Formation energy among crystals that contain silicon

Among 15 crystals that contain silicon, the one sought has a formation energy of -0.6365 eV/atom, allowing 0.0900 eV/atom. Its formation energy is obtained candidate by candidate with PBEsol in GPAW.

Each candidate's volume per atom, taken from earlier calculations, is shown in the following table.

| candidate | structure | volume per atom (Å³) |
|---|---|---|
| SiGePb2 | P-4m2 | 30.4 |
| SiTeO4 | Cmmm | 10.9 |
| SiGeSnPb | Pmm2 | 29.0 |
| Zr2SiPb | Pmn2_1 | 20.6 |
| LaCu2Si | R-3m | 18.1 |
| SiGe3O8 | Cmmm | 9.1 |
| PdSi | Pnma | 14.6 |
| SiGe2Sn | P31m | 24.9 |
| Si3Ge3PbC | Cm | 19.8 |
| Mg2SiGeN4 | Pc | 11.3 |
| CoPtSiGe | P4mm | 13.5 |
| CoSiGe | P-62m | 13.4 |
| SnSiO4 | F-43m | 22.5 |
| Y2Re4Si2BC | C2/m | 15.6 |
| TiVSi4 | F222 | 13.2 |

Within crystals that contain silicon, earlier results link a larger volume per atom to a higher formation energy in most cases, which guides the choice of candidates.

For SiTeO4, the first candidate, the calculation gives -1.5884 eV/atom.

With the result too low, Si3Ge3PbC is chosen for its larger volume per atom of 19.8 Å³. It returns 0.2598 eV/atom.

Linear estimate: a volume per atom near 15.5 Å³. The closest remaining candidate is Y2Re4Si2BC, at 15.6 Å³, with a result of -0.4818 eV/atom.

Joining the two latest results by a straight line points to a volume per atom of roughly 14.7 Å³. PdSi, with 14.6 Å³, is nearest among those left and yields -0.6130 eV/atom.

With this result, the crystal sought has been found, and the search stops after four runs.